Among crystals with the half-Heusler structure, a crystal with the wanted lattice parameter a

Which of these 12 crystals with the half-Heusler structure has a lattice parameter a of 6.3475 Å, to within 0.0500 Å? We work through them one at a time with PBE in VASP.

For every candidate we already know the mean atomic mass. It is listed below.

```
candidate  mean atomic mass (u)
ScNiBi                      104
ScAuGe                      105
NaBeAs                       36
VCoSi                        46
ZrSO                         46
LiCeBi                      119
AlNiCu                       50
CePdBi                      152
KInPd                        87
NbNiSi                       60
YPtSb                       135
HfPtSi                      134
```

A useful guide for crystals with the half-Heusler structure: in earlier results, a higher mean atomic mass mostly came with a larger lattice parameter a. We choose candidates with this in mind.

For HfPtSi, the first candidate, the lattice parameter a is 6.0963 Å.

Below target, so we go to CePdBi, whose mean atomic mass is higher at 152 u. Result: 6.8684 Å.

A straight line through the last two results puts the target at a mean atomic mass of about 140 u. Of the candidates left, YPtSb comes nearest (135 u), and it gives 6.6161 Å.

No crystal was found in this search. The rule we followed, read together with the values calculated so far, puts the mean atomic mass of the wanted crystal between 134 u and 135 u. We have no untried candidate in that interval, so the search stops. Of everything computed, HfPtSi came nearest, with 6.0963 Å.